### Screening crystals of three elements for a target minimum direct gap

The search is for a crystal among 12 crystals of three elements whose minimum direct gap is 1.0 eV within 0.1 eV. Calculations with RPBE in GPAW 26.7.0 are done for one candidate at a time. Prior to these calculations, the geometries were relaxed using another method, PBE.

Values of mean atomic mass are known in advance for all candidates and are shown below.

| candidate | structure | mean atomic mass (u) |
|---|---|---|
| ZrTi3O8 | P3m1 | 30.2 |
| BaSnO3 | cubic perovskite | 60.8 |
| AgBiO2 | Pmc2_1 | 87.2 |
| ZnSiN2 | Pna2_1 | 30.4 |
| ZrGeO4 | Pmn2_1 | 38.0 |
| AlInO3 | C2/m | 38.0 |
| Na2Hf2O5 | P4/mmm | 53.7 |
| LaYO3 | P3m1 | 55.2 |
| Zr3HfO8 | I-42m | 48.3 |
| YGaSb2 | P3m1 | 100.5 |
| Ta3Al3N8 | R-3m | 52.6 |
| PbZrO3 | P4mm | 69.3 |

The choice was guided by a trend seen in earlier results for crystals of three elements: a higher mean atomic mass mostly comes with a smaller minimum direct gap.

The search begins with Ta3Al3N8. Its minimum direct gap comes out as 1.6 eV. The value is too high. A candidate with a higher mean atomic mass, BaSnO3 at 60.8 u, was calculated next and yields 1.0 eV. With the target of 1.0 eV matched within tolerance, the search ends at this crystal after two runs.